Search for a specified surface energy among films with (10-10) faces

This memo describes a search among 12 films with (10-10) faces for one with a surface energy of 0.831 J/m², within 0.050 J/m². Candidates are calculated one by one with CHGNet 0.3.0 in the chgnet package. The table below lists the mean nearest-neighbour distance of each candidate, as known from earlier calculations.

| candidate | crystal structure | film | mean nearest-neighbour distance (Å) |
|---|---|---|---|
| NbN(10-10) | NiAs type | 5.1 Å | 2.132 |
| ZnS(10-10) | P6_3mc | 7.8 Å | 2.263 |
| MgZnSe2(10-10) | P6_3mc | 3.6 Å | 2.434 |
| NiPdSi(10-10) | P-62m | 5.3 Å | 2.320 |
| GaN(10-10) | wurtzite | 11.2 Å | 1.918 |
| MnPdTe2(10-10) | P-3m1 | 3.6 Å | 2.743 |
| CrSe(10-10) | NiAs type | 9.8 Å | 2.615 |
| Al(10-10) | hcp | 19.7 Å | 2.812 |
| Ti(10-10) | hcp | 5.0 Å | 2.702 |
| CuBi(10-10) | NiAs type | 15.0 Å | 2.687 |
| ZrHfN2(10-10) | R-3m | 4.6 Å | 2.108 |
| Ta2N(10-10) | P-31m | 13.7 Å | 2.131 |

Earlier results for films with (10-10) faces show that those with a larger mean nearest-neighbour distance mostly have a lower surface energy. This guides the choice of the next candidate.

The first candidate is Ta2N(10-10), whose surface energy comes out as 1.623 J/m². To lower the result, the next crystal has a larger mean nearest-neighbour distance: CuBi(10-10), at 2.687 Å. Its calculation gives 0.368 J/m². A linear estimate from the last two results places the target near a mean nearest-neighbour distance of 2.482 Å. The closest remaining candidate is MgZnSe2(10-10), at 2.434 Å. Its result is 0.247 J/m². The result for MgZnSe2(10-10) moved away from the target, contrary to the rule of thumb. This indicates that the mean nearest-neighbour distance is not the sole factor. The search continues. To raise the result, the next crystal has a smaller mean nearest-neighbour distance: NbN(10-10), at 2.132 Å. Its calculation gives 0.798 J/m². This crystal meets the target of 0.831 J/m² within the tolerance and is the one sought.